**Tuning the strain normal to the plane of TiMo3N4 (P-3m1) by biaxial strain in the (0001) plane**

The strain normal to the plane of TiMo3N4 (P-3m1) should reach 0.8 % within 0.1 %. The biaxial strain in the (0001) plane is varied to find the point. Method: LDA, program: GPAW. Calculations can be done for -2, -1, +1 and +2 % and for no other settings.

Run 1, at −1 %: 0.5 %. Current value: too low. Since a crystal that is stretched in a plane usually gets thinner across it, the search moves toward −2 %. The run at −2 % gives 1.0 %. −2 % and −1 % are adjacent settings. Their results bracket the target of 0.8 %. Neither lies within the tolerance. The nearer one is −2 %, giving 1.0 %. The target would be reached at about −1.6 % on a straight line between them.